### Determination of the thickness of a film with (110) faces at which InBi (zinc blende) attains a prescribed mean nearest-neighbour distance

The task is to find the thickness of a film with (110) faces at which the mean nearest-neighbour distance of InBi (zinc blende) reaches 2.9525 Å, within 0.0005 Å. This is answered by calculations with PBE in Quantum ESPRESSO. Runs are possible at 4.8, 9.7, 14.5 and 19.4 Å, and at no intermediate or other setting.

A first run is made at 19.4 Å. It gives 2.9539 Å. The first run, at the extreme setting, gave a value that was too high, which leaves only one direction open. The run at 14.5 Å comes next and yields 2.9525 Å. This lies within the tolerance of the target value, and no further runs are needed.